We look for the biaxial strain in the (001) plane that gives YSc2InN4 (Pmm2) a volume per atom of 12.88 Å³, within 0.02 Å³, using SevenNet-0 calculations in SevenNet 0.13.0. The available runs cover 0, +0.8, +1.6 and +2.4 % and nothing in between.

The search opens at +1.6 %, where the result is 13.01 Å³. So far the result is too high, and stretching a crystal usually gives it more volume. That points the search toward +0.8 %, where the value becomes 12.88 Å³. This result falls inside the tolerance, and the search stops here.